Calculations with MACE-MPA-0 in MACE 0.3.16 were used to find at which pressure the mean nearest-neighbour distance of WMo2N3 (P6_3/mmc) came to 2.1640 Å, within 0.0006 Å. At no setting other than 0, 2.5, 5 and 7.5 GPa was a run possible.

At 2.5 GPa, the starting point, the result was 2.1712 Å. It was known that pressure usually brings the atoms closer together. As the value was too high, 5 GPa was chosen next, and it gave 2.1675 Å. A straight line through the last two runs reached the target at about 7.4 GPa. The nearest available setting, 7.5 GPa, gave 2.1639 Å. With this value inside the tolerance, the search was complete after three runs.